Searching crystals that contain gallium for a target band gap

The task is to identify which of 13 crystals that contain gallium reaches a band gap of 0.451 eV within 0.030 eV. Calculations with LDA in VASP treat one candidate at a time. The structures were taken from an earlier relaxation with PBE+D3(BJ).

The table below lists each candidate together with its mean atomic mass, which is known beforehand.

```json
[
  {"candidate": "Ga3InSe4 (P3m1)", "mean atomic mass (u)": 80},
  {"candidate": "Ga4Te3Se2S (Cm)", "mean atomic mass (u)": 85},
  {"candidate": "AlGaIn2TeSe3 (Cm)", "mean atomic mass (u)": 86},
  {"candidate": "GaSe (P-6m2)", "mean atomic mass (u)": 74},
  {"candidate": "GaInS2 (P-3m1)", "mean atomic mass (u)": 62},
  {"candidate": "GaAgCl4 (C2/m)", "mean atomic mass (u)": 53},
  {"candidate": "AlGa9In2Se12 (P31m)", "mean atomic mass (u)": 76},
  {"candidate": "AlGaTl2Te2Se2 (R3m)", "mean atomic mass (u)": 115},
  {"candidate": "GaTlTeSe (P3m1)", "mean atomic mass (u)": 120},
  {"candidate": "GaSe (P6_3/mmc)", "mean atomic mass (u)": 74},
  {"candidate": "GaTe (C2/m)", "mean atomic mass (u)": 99},
  {"candidate": "GaSbTeSe2 (Pm)", "mean atomic mass (u)": 95},
  {"candidate": "Ga2TeSe (R3m)", "mean atomic mass (u)": 87}
]
```

Within crystals that contain gallium, earlier results link a higher mean atomic mass to a smaller value of band gap in most cases. The candidates are chosen accordingly.

The calculation for GaSe (P-6m2), taken first, yields 0.544 eV. Too high a value calls for a higher mean atomic mass, so AlGa9In2Se12 (76 u) follows. It gives 0.619 eV. The value for AlGa9In2Se12 departs from the expected trend and moves away from the target. This shows that the mean atomic mass is not the sole influence. The search continues. To bring the value down, the next candidate is Ga4Te3Se2S, with a higher mean atomic mass of 85 u. Its result is 0.000 eV. A linear estimate from the last two results puts the target near a mean atomic mass of 78 u. The nearest remaining candidate is Ga3InSe4 (80 u), which yields 0.455 eV. This is the crystal that was looked for, and the search ends.